Calculations with EAM in LAMMPS are used to locate the biaxial strain in the (0001) plane at which the density of TaMo (R-3m) equals 13.087 g/cm³ to within 0.040 g/cm³. Runs are available only at 0, +1.5, +3 and +4.5 %.

A first calculation at 0 % yields 13.802 g/cm³. The last result is too high. Given that stretching a crystal usually lowers its density, the search continues with +1.5 %. The result there is 13.567 g/cm³. The last two results, joined by a straight line, point to about +4.6 %. We run the nearest available setting, +4.5 %, and obtain 13.059 g/cm³. The result matches the target of 13.087 g/cm³ within the tolerance, so the search stops after three runs.